For Cr3Ge (Pm-3n), the strain along [110] under uniaxial stress is adjusted until the calculated mean nearest-neighbour distance lies within 0.0010 Å of 2.3059 Å. All runs use PET-OMAD-S in UPET. Runs can be performed at -3, -2, -1 and 0 %, and at no other setting.

A first calculation at 0 % returns 2.3306 Å. Present result: too high. Relevant relation: stretching a crystal usually moves its atoms apart. Next setting: -1 %. Result at -1 %: 2.3222 Å. A straight line through the last two runs reaches the target at about -2.9 %. The nearest available setting is -3 %, which gives 2.3063 Å. With this result the target of 2.3059 Å is reached within the tolerance, and the search stops.